For CaCu2O4 (I4_1/a), we ask which biaxial strain in the (001) plane gives a volume per atom of 10.40 Å³, with a tolerance of 0.05 Å³, and answer it with r2SCAN runs in VASP 6.6.1. Runs can be performed at -4.5, -3, -1.5 and 0 %, but not at any intermediate setting.

Our first run is at 0 % and gives 11.00 Å³. The value we have is too high, and stretching a crystal usually gives it more volume. This places the next run at -3 %, which returns 10.51 Å³. The trend is right but the step was too short, so we run at -4.5 % and get 10.27 Å³. We close the search with -3 % as the best setting, at 10.51 Å³, though it is outside the tolerance. The target of 10.40 Å³ lies between the results for the neighbours -4.5 % and -3 %, and a straight line between them meets it at about -3.7 %.